**Searching over the strain along the line at right angles to a shortest lattice vector under uniaxial stress to reach a target electron affinity for TiSn3Se8 (single layer)**

The task was to find the strain along the line at right angles to a shortest lattice vector under uniaxial stress that brought the electron affinity of TiSn3Se8 (single layer) to 5.89 eV, within 0.01 eV. Each run was an r2SCAN calculation done in the unnamed plane-wave code. We could only run calculations at -0.75, 0, +0.75 and +1.5 %, so we limited the search to these settings.

As a starting point we chose -0.75 %. The result was 5.86 eV. We had started at one end of the range, and the result there was already too low. Because no setting lay further out on that side, the search could only continue in the other direction. The next run used +0.75 % and returned 5.92 eV. The last two runs defined a straight line, which met the target at about 0.00 %. We chose 0 % as the nearest setting, and it gave 5.89 eV. This met the target of 5.89 eV within the tolerance, so we stopped.